### Search for a wanted electron affinity among films with (100) faces that contain sulfur

Out of 10 films with (100) faces that contain sulfur, one with an electron affinity of 2.26 eV is wanted, within 0.09 eV. The electron affinity of each candidate is calculated separately, with PBE0@PBE in GPAW 26.7.0. Structural relaxation was done in advance with PBE, and these calculations start from the relaxed structures.

Earlier calculations give the band gap of each candidate, as listed below.

```
candidate          crystal structure                   film  band gap (eV)
In2SeS(100)                   Pmn2_1                  8.2 Å          2.833
Sn3S2O4(100)                       –  7 Å, S at the surface          1.773
RuGeS(100)                    Pmn2_1                  7.4 Å          0.431
NaBiSeS(100)                  Pmn2_1                  4.2 Å          2.738
Pb5TeS4(100)                    C2/m                 12.4 Å          1.968
Al2SeS(100)                   Pmn2_1                  5.6 Å          1.977
Ba4In2Te2S5(100)              P4/mbm                  4.2 Å          3.243
Cs3Na6B3S2O7(100)                  –  9 Å, S at the surface          3.617
Ge4Se5S3(100)                     C2                  5.1 Å          2.988
Cd3TeSeS(100)                   Imm2                  8.9 Å          2.554
```

In earlier results for films with (100) faces that contain sulfur, the band gap and the electron affinity mostly move in opposite directions, so that a larger band gap tends to mean a smaller electron affinity. The candidates are picked with this in mind.

The first candidate is Ge4Se5S3(100), and its electron affinity comes out at 3.80 eV. The result is above the target. We therefore move to a crystal with a larger band gap, namely Cs3Na6B3S2O7(100) (3.617 eV), which gives 1.15 eV. A straight line through the last two results puts the target at a band gap of about 3.354 eV. Of the candidates left, Ba4In2Te2S5(100) comes nearest, at 3.243 eV, and it gives 2.29 eV. With this result, the search for a crystal near 2.26 eV is complete.